## Biaxial strain in the (0001) plane as a control on the density of TaVSiC (R3m)

The task was to find the biaxial strain in the (0001) plane that brought the density of TaVSiC (R3m) to 8.51 g/cm³, within 0.01 g/cm³. Calculations were done with MACE-MPA-0 in MACE. The available runs covered 0, +0.75, +1.5 and +2.25 % and no other settings.

The first run, at 0 %, gave 8.68 g/cm³. So far the value had been too high. As stretching a crystal usually lowers its density, the search continued at +1.5 %, where the result was 8.57 g/cm³. A linear estimate from the last two runs put the target near +2.32 %, so we ran at +2.25 %, the closest setting available. It gave 8.51 g/cm³. This was within the tolerance, and the search ended after three runs.